Using GPAW 26.7.0 with HSE06@PBE, we search for the biaxial strain in the (001) plane that brings the minimum direct gap of YTaO4 (P2_1) to 5.311 eV within 0.010 eV. The structures used here were obtained from an earlier relaxation with PBEsol. No setting other than -2, -1, 0, +1 and +2 % can be sampled.

At 0 %, the initial calculation yields 5.246 eV.

Too low, but a single point leaves the direction open, so a second run follows at -1 %. It yields 5.306 eV.

This lies within the tolerance, and the search ends after two runs.